### The transverse speed of sound of PbSe (rock salt) as a function of share of Se replaced by S: search for the target value

At which share of Se replaced by S does the transverse speed of sound of PbSe (rock salt) come to 1.954 km/s, within 0.008 km/s? This is answered by PBEsol calculations carried out in VASP. Results can be obtained at 0, 25, 50, 75 and 100 % and at no intermediate or additional settings.

The first run, at 0 %, gives 1.878 km/s.
A result below the target was obtained at the very first setting, which lay at one end of the range. Only one direction was therefore left open, and 50 % was run next, giving 1.953 km/s.
This is within the tolerance, and the search ends.